**Searching crystals that contain scandium for a wanted maximum zone-centre phonon frequency without LO shift**

Here we search 14 crystals that contain scandium for a maximum zone-centre phonon frequency without LO shift of 718 cm⁻¹. The tolerance is 20 cm⁻¹. We calculate one candidate after the other with MACE-MPA-0 in MACE 0.3.16.

We already know the mean nearest-neighbour distance of each candidate from earlier calculations:

```
candidate           mean nearest-neighbour distance (Å)
ScBiTeO2 (I4mm)                                    2.41
SrSc2TiO6 (R32)                                    1.98
ScNbGe2O6 (Amm2)                                   1.95
Sc2SnPbO6 (R3)                                     2.12
YScAs2 (P4/mmm)                                    2.84
KScPBr (R3m)                                       2.87
ScAlAs2 (Pnma)                                     2.58
YScGaN3 (I4mm)                                     2.13
YScTa2O8 (P2)                                      1.98
YSc2Ga3N6 (Cm)                                     2.05
ScAl2BiO6 (P-3m1)                                  1.95
LuSc6AlN8 (Pmm2)                                   2.22
LaLuSc2O6 (P4/mmm)                                 2.18
ScNbO2 (R-3m)                                      2.20
```

To choose, we use what earlier results show for crystals that contain scandium. Those with a larger mean nearest-neighbour distance mostly have a lower maximum zone-centre phonon frequency without LO shift.

1. We begin with YScAs2 and get 222 cm⁻¹.
2. Too low. The next candidate should have a smaller mean nearest-neighbour distance. We choose YSc2Ga3N6, whose mean nearest-neighbour distance is 2.05 Å, and get 616 cm⁻¹.
3. This is too low, so we go to a crystal with a smaller mean nearest-neighbour distance. That is ScNbGe2O6, with 1.95 Å. Its result is 705 cm⁻¹.

This is the crystal we were looking for.